# Biaxial strain in the (001) plane needed to reach a target minimum direct gap in CdHgBr4 (P-4m2)

We look for the biaxial strain in the (001) plane at which the minimum direct gap of CdHgBr4 (P-4m2) equals 2.67 eV, allowing a tolerance of 0.01 eV. The answer comes from calculations with HSE06 in PySCF. All structures were first relaxed with PBE+D3(BJ). Only then were the listed properties calculated, with a different method. The data set covers the settings -1, 0, +1 and +2 % and no others.

Run one is made at 0 %. It gives 2.65 eV.

The value falls short of the target, but from one run the direction cannot be known. A second run at −1 % gives 2.67 eV.

This is close enough to 2.67 eV to stop, after two runs in total.